**Which pressure gives the target lattice parameter c for Sr3SiSe (P3m1)**

To find out which pressure brought the lattice parameter c of Sr3SiSe (P3m1) to 8.011 Å (within 0.040 Å), I did a series of calculations in UPET 0.3.1 with PET-OMat-S. Runs were possible at 0, 1, 2 and 4 GPa and at no other settings.

At 0 GPa, the first result was 8.323 Å.

With the result too high, I used the fact that pressure usually shortens the lattice parameters to pick the side of the next step. 1 GPa gave 8.027 Å.

That matched the target of 8.011 Å within the tolerance, so I stopped.